## Finding the biaxial strain in the (10-10) plane that gives Zn2TeSe (P3m1) a prescribed in-plane stress

For Zn2TeSe (P3m1), the in-plane stress depends on the biaxial strain in the (10-10) plane. The aim is to find the setting that gives 1.692 GPa within a tolerance of 0.200 GPa, and Stillinger-Weber calculations in LAMMPS are used for this. Calculations can be carried out at the following settings only: -2, -1, +1 and +2 %.

A first run is made at -2 %, and a value of -2.800 GPa is obtained. The next setting is fixed by the observation that more stretching needs more tensile stress. As the present value is too low, the run is made at -1 %. It gives -1.341 GPa.

If the last two points are joined by a straight line, the target is met at roughly +1.1 %. At +1 %, the nearest setting that can be used, the result is 1.210 GPa. The last step went in the right direction but not far enough, so the setting is moved further, to +2 %. This gives 2.314 GPa. The target of 1.692 GPa cannot be met with the available settings. It falls between the results for the adjacent settings +1 % and +2 %, neither of which is close enough. The setting +1 % is the nearest, with 1.210 GPa. By straight-line interpolation, the target would be reached at about +1.4 %.